We require a crystal, from 11 single layers, whose ionisation energy is 7.54 eV (tolerance 0.10 eV). Each candidate is calculated in turn with VASP at the rSCAN level. Before these calculations, all structures had been relaxed using PBEsol. The table below lists the band gap of every candidate, as obtained in earlier calculations.

| candidate | band gap (eV) |
|---|---|
| PtSnSe4 | 1.052 |
| ZnSnBr6 | 2.472 |
| WMoS4 | 1.932 |
| WMoSe4 | 1.661 |
| As2S3 | 2.252 |
| YCl3 | 5.678 |
| As2Se3 | 1.644 |
| CdPO3 | 2.236 |
| WMo2Te2S4 | 1.622 |
| PtSnS4 | 1.480 |
| Hf3Se2S4 | 1.144 |

Among single layers, a larger band gap has generally gone with a higher ionisation energy in earlier results, and the search is steered accordingly.

The first calculation, for Hf3Se2S4, yields 6.23 eV. This is below the target, so a crystal with a larger band gap was chosen next: As2S3, whose band gap is 2.252 eV. It gives 6.06 eV. The result for As2S3 moved away from the target, contrary to the rule of thumb, so the band gap is not the only factor at work. Next comes ZnSnBr6, chosen for its larger band gap of 2.472 eV because the last result was too low, and it yields 7.48 eV. This crystal meets the requirement, and no further candidates need checking.